Selecting one of the crystals that contain gold by its density

Among 9 crystals that contain gold, we look for one with a density of 12.219 g/cm³ within 0.300 g/cm³. The density is calculated for one candidate at a time with PBEsol in VASP. The table gives the known mean atomic mass for every candidate.

```
candidate          mean atomic mass (u)
Al2GaAu3Se6 (Cm)                   99.0
Al2Au (I4/mcm)                     83.6
Al4AuPt (Cccm)                     83.3
In2Au2SnSb (Pmm2)                 144.0
Au2O (Pn-3m)                      136.6
InAgAu4 (R3)                      168.4
InCu2Au2 (P3m1)                   127.2
Ni2AuSn (Heusler)                 108.3
LiAuH2O2 (Pm)                      39.7
```

Among crystals that contain gold, a higher mean atomic mass mostly goes with a higher density. This is known from earlier results. We use it to choose the next candidate.

1. The search starts with Au2O, which gives 13.224 g/cm³.
2. This result is too high, so the next candidate should have a lower mean atomic mass. It is InCu2Au2, with a mean atomic mass of 127.2 u, and gives 13.210 g/cm³.
3. Too high a result calls for a lower mean atomic mass. The candidate Al2GaAu3Se6, at 99.0 u, gives 6.604 g/cm³.
4. A linear estimate from the last two results places the target near a mean atomic mass of 123.0 u. The closest remaining candidate is Ni2AuSn, at 108.3 u, which gives 12.644 g/cm³.

By the search rule and the results so far, the wanted crystal should have a mean atomic mass from 99.0 u to 108.3 u. Among the untried candidates, none has a mean atomic mass in this range. The search therefore ends here. The closest result is 12.644 g/cm³, obtained for Ni2AuSn.